Maximum zone-centre phonon frequency without LO shift among crystals that contain zinc

Among 11 crystals that contain zinc, one is sought whose maximum zone-centre phonon frequency without LO shift equals 494.25 cm⁻¹, to within 20.00 cm⁻¹. Candidates are calculated one after another with PBE, using VASP 6.6.1.

For each candidate the volume per atom is known from prior calculations, as set out below.

| candidate | structure | volume per atom (Å³) |
|---|---|---|
| ZnAl2Ni | P2_1/m | 14.35 |
| ZnSnAsP | Pmm2 | 24.71 |
| SrLaTaZnO6 | F-43m | 13.16 |
| Zn3CdO4 | P3m1 | 13.47 |
| Zn6BeCdS8 | P-42m | 20.02 |
| HgZnTe2 | R3m | 33.12 |
| ZnGeO2 | Cmmm | 15.47 |
| MgZnO2 | R-3m | 9.89 |
| Zn3CdSeS3 | Cm | 22.45 |
| ZnSiO3 | R32 | 9.20 |
| TaZn2 | cubic Laves | 14.96 |

Prior results for crystals that contain zinc suggest that the maximum zone-centre phonon frequency without LO shift is mostly lower where the volume per atom is larger, and the search makes use of this relation. The initial candidate, ZnSiO3, gives a value of 777.54 cm⁻¹. Because this value is above the target, the next calculation concerns Zn6BeCdS8, whose volume per atom is larger, at 20.02 Å³. It returns 498.07 cm⁻¹. At 498.07 cm⁻¹, the value obtained for Zn6BeCdS8 meets the target, and the search concludes after two runs.